The aim of this experiment is to find the strain along [100] under uniaxial stress at which Mo4Se7S (Pm) has a uniaxial stress of −2.43 GPa, with a tolerance of 0.40 GPa. The runs use PBE+D3(BJ) in VASP 6.6.1. Calculations are available only at the following settings: -2.4, -1.2, +1.2 and +2.4 %.

At +2.4 %, the starting point, the calculation gives 4.00 GPa.

The present result is too high, and more stretching needs more tensile stress. This points to −1.2 % as the next setting. There the value comes out at −2.22 GPa.

This value satisfies the tolerance, so the protocol stops at this point.